## Target band gap of SrGeO3 (R32): scan over pressure

This search looked for the pressure at which SrGeO3 (R32) had a band gap of 1.34 eV, within 0.03 eV. All runs used LDA in SIESTA. The geometries came from an earlier relaxation with PBE. The available settings were 0, 5, 10, 15 and 20 GPa, and no runs were made at other values.

Starting at 20 GPa, the calculation returned 1.76 eV. The first result, obtained at the end of the available range, was too high. Only one direction was left to search, and 15 GPa was tried next. It gave 1.64 eV. That moved toward the target without reaching it, and we continued to 10 GPa, which gave 1.50 eV. A linear estimate from the last two runs put the target at about 4.3 GPa, so we ran at 5 GPa, the closest setting available. It gave 1.33 eV. This met the requirement, and no further runs were made.